AlBAs2 (P-4m2): finding the right pressure for a target density

What pressure puts the density of AlBAs2 (P-4m2) at 4.29 g/cm³? Within 0.01 g/cm³ is good enough. We try settings one by one with PET-OMat-S in UPET 0.3.1. Runs are possible at 0, 2, 4 and 6 GPa. That's the full list.

At 0 GPa, the result is 4.19 g/cm³. That's our starting point. The last value was too low. We know pressure raises the density. That tells us the side to search. 4 GPa is next, and it gives 4.37 g/cm³. The straight line through the last two results reaches the target near 2.2 GPa. So next is 2 GPa, the closest we have. That gives 4.28 g/cm³. This one is within the tolerance. So we are finished. It took three runs.